## Looking through crystals that contain bromine for a given density

Our task is to find, among 12 crystals that contain bromine, a crystal with a density of 2.73 g/cm³, within 0.10 g/cm³. Each candidate gets its own PET-OMat-S calculation in UPET.

Here is the mean atomic mass for all the candidates, known before we begin:

```
candidate	structure	mean atomic mass (u)
Ag2PtI3Br	Amm2	124.49
KHgBr3	R-3c	95.88
Mg4GeBr4	P-43m	54.39
Fe2SbBr	R-3m	78.34
Cs2NiBrCl5	I4mm	64.63
CaBrCl	P2/m	51.81
Cs2SnBr6	Fm-3m	95.99
InTlBrCl	P4mm	108.64
Cs2Au2IBr5	Fmm2	118.62
CsBa2AsBr2	P-6m2	107.05
RbBr	rock salt	82.69
K3BrO	Pm-3m	42.64
```

Earlier results for crystals that contain bromine show that those with a higher mean atomic mass mostly have a higher density. We use that to pick which candidate to try. We begin with Ag2PtI3Br and get 6.30 g/cm³. That is too high, so we pick a crystal with a lower mean atomic mass: CaBrCl, at 51.81 u, which gives 2.71 g/cm³. So this is the crystal we are looking for, and we stop after two runs.